Using PBEsol in VASP, we calculate the refractive index of one candidate after another from 12 crystals that contain nitrogen until one comes within 0.1 of 2.1.

Earlier calculations give the minimum direct gap for every candidate, as set out in the following table.

| candidate | structure | minimum direct gap (eV) |
|---|---|---|
| ScAl2InN4 | R3m | 2.4 |
| AlB3N4 | Amm2 | 3.3 |
| Sc2GaInN4 | P2/m | 1.8 |
| YScN2 | R3m | 2.2 |
| NaNO2 | Imm2 | 2.6 |
| Al2B2PN3 | Pm | 1.5 |
| Ca2NCl | R-3m | 2.2 |
| AlNO4 | P3_221 | 5.7 |
| Lu2InN3 | P-3m1 | 1.9 |
| Hf3Si3N8 | R3 | 2.7 |
| HfSi4GeN8 | F-43m | 3.2 |
| ScZn2PN4 | I-4 | 3.1 |

The choice is guided by earlier results for crystals that contain nitrogen, in which those with a larger minimum direct gap mostly have a lower refractive index.

We start with ScAl2InN4. Its refractive index is 2.7.

That is too high, so the next candidate is a crystal with a larger minimum direct gap: AlB3N4, whose minimum direct gap is 3.3 eV. It gives 2.2.

This crystal is therefore the one we were looking for, and no further candidates need checking.